**Identifying a crystal with a specified formation energy among crystals that contain magnesium**

The aim was to find which of 9 crystals that contain magnesium has a formation energy of -0.5958 eV/atom, within 0.0300 eV/atom. Candidates were calculated one after another using PBE in VASP.

Previous calculations give the volume per atom of all candidates. They are summarised in the table that follows.

```
candidate	volume per atom (Å³)
Mg2Cd2TeSe3 (Pmm2)	29.9
Mg3Pt3SnSb (Pmm2)	18.6
Nd3Y7Mg3Cr (P6_3/mmc)	30.1
MgTiCu2Te4 (I-4)	29.3
MgHgTe2 (P6_3mc)	35.6
MgHg4O5 (R3m)	17.1
Mg2SiSnO6 (Cm)	11.2
MgCdSn3Se5 (Cm)	25.9
MgCd7O8 (R3m)	16.5
```

Among crystals that contain magnesium, a larger volume per atom mostly goes with a higher formation energy, according to earlier results. We use this to guide the search.

We started with MgHg4O5, which gave -0.6305 eV/atom.

To raise the result, the next candidate needed a larger volume per atom. MgCdSn3Se5, with 25.9 Å³, gave -0.5772 eV/atom.

It is therefore the crystal that was looked for. The search required two runs.